Target for this search: a lattice parameter c of 5.886 Å for Al4CuPt (P4/mmm), within 0.008 Å, set by choosing the pressure. The runs are done with EAM in LAMMPS. At present, the calculations can be carried out at 0, 2, 4 and 6 GPa only.

A first run at 0 GPa comes out at 6.045 Å. Our value at this stage is too high, and pressure usually shortens the lattice parameters. The next setting is therefore 4 GPa, with a result of 5.918 Å. The last change moved toward the target without reaching it, and 6 GPa, further on, gives 5.881 Å. That is close enough to 5.886 Å, and the search stops after three runs.

For reference, all runs carried out so far are collected here in the order they were made.

```
pressure (GPa)  c (Å)
0               6.045
4               5.918
6               5.881
```